## Data for W2Te3Se (P-3m1): band gap against pressure

Sought: the pressure that gives W2Te3Se (P-3m1) a band gap of 0.47 eV, within 0.01 eV. All runs were made with PBE+D3(BJ) in GPAW. No settings other than 0, 1, 2 and 4 GPa were considered in the calculations.

The search is started at 0 GPa, where 0.52 eV is obtained. A value that was too high was obtained in the first run, which used one of the two extreme settings. The remaining candidates all lay on one side, and 2 GPa was taken next. The result was 0.47 eV. The deviation from the target is within the tolerance. The search was therefore closed.